We determine the biaxial strain in the (0001) plane for which the in-plane stress of Dy (hcp) comes to -0.63 GPa, within 0.06 GPa, by a sequence of calculations with LDA in VASP. At settings other than -1, -0.5, +0.5 and +1 %, no runs could be done.

The calculation at +0.5 % serves as a starting point and gives 0.33 GPa. The current result is too high, and more stretching needs more tensile stress. This fixes the side on which the next setting is chosen. At -1 % the calculation gives -0.81 GPa. Since the results at -1 % and +0.5 % bracket the target, a run is made at -0.5 %, which lies between them. It yields -0.50 GPa. Between the adjacent settings -1 % and -0.5 % the result passes the target of -0.63 GPa without either value lying within the tolerance. The nearest result is that of -0.5 %, -0.50 GPa. Interpolating linearly, the target would be reached at about -0.71 %.